### Finding the strain along [001] under uniaxial stress that gives Al6AsP5 (Cm) a chosen volume per atom

At which strain along [001] under uniaxial stress does the volume per atom of Al6AsP5 (Cm) come to 20.89 Å³, within 0.02 Å³? We answer this with PBEsol calculations in VASP. The available settings are -2, -1, 0, +1 and +2 %. No others can be used.

The search begins at 0 %. This gives 20.85 Å³. The value so far is too low. We know that stretching a crystal usually gives it more volume. The next setting is therefore +1 %. It gives 20.95 Å³. Setting 0 % and setting +1 % sit next to each other. Their results enclose 20.89 Å³. Neither is within the tolerance. We report 0 %, which gives 20.85 Å³. The target would be reached at about +0.4 % by linear interpolation.